# Search over biaxial strain in the (0001) plane for the mean nearest-neighbour distance of Ti6Si2B (P-62m)

Which biaxial strain in the (0001) plane brings the mean nearest-neighbour distance of Ti6Si2B (P-62m) to 2.4948 Å, within 0.0010 Å? PBE calculations in VASP are made at several settings to find out. The available settings are limited to -0.8, 0, +0.8 and +1.6 %.

A first calculation at +1.6 % yields 2.5145 Å. It is known that stretching a crystal usually moves its atoms apart. The value so far being too high, +0.8 % was chosen next and gave 2.5095 Å. Since the target was not yet reached, the search goes further to 0 %, which gives 2.5026 Å. By a straight line through the two latest values, the target lies at about −0.90 %. At −0.8 %, the nearest setting, the result is 2.4950 Å. This lies within the tolerance of the target, so the search ends.

Below, each run appears in the order in which it was made.

<table>
<tr><th>strain (%)</th><th>mean nearest-neighbour distance (Å)</th></tr>
<tr><td>1.6</td><td>2.5145</td></tr>
<tr><td>0.8</td><td>2.5095</td></tr>
<tr><td>0</td><td>2.5026</td></tr>
<tr><td>−0.8</td><td>2.4950</td></tr>
</table>